Using VASP at the HSEsol level, I search 15 crystals of four elements for a band gap of 1.9 eV, with a tolerance of 0.2 eV, calculating one candidate at a time. For the crystal structures, I relied on a prior relaxation performed with PBE.

For guidance, the table below gives the known mean atomic mass of each candidate.

```
candidate,mean atomic mass (u)
ZrHfTi2O8 (P1),41.12
La2LuScO6 (P3m1),59.37
ScTaPb2S6 (Fm-3m),83.27
ScAlInN3 (Cm),38.13
BaSr2PbO (P4/mmm),107.15
ZrTiSn2O6 (Amm2),47.25
Li4SiGeSe6 (Cm),50.19
AlGaAg2S4 (I-42m),55.09
GaInCu2O4 (P-3m1),46.95
KCuHgI4 (P222),115.83
Cs2LiFeF6 (P-3m1),44.26
Ba2SrTi3O9 (P3m1),43.32
Al2GaInO6 (Cm),33.45
SrTiAl2O6 (Imm2),28.54
AlInAsP (Pmm2),61.92
```

Since earlier results for crystals of four elements mostly pair a higher mean atomic mass with a smaller band gap, I use the mean atomic mass to pick which candidate to try.

For the first candidate, ScAlInN3, the calculation gives 2.9 eV.

With the result above the target, I move to AlGaAg2S4, whose mean atomic mass of 55.09 u is higher. The calculation gives 1.9 eV.

This crystal matches the target of 1.9 eV within the tolerance, so it is the one I was looking for. The search took two runs.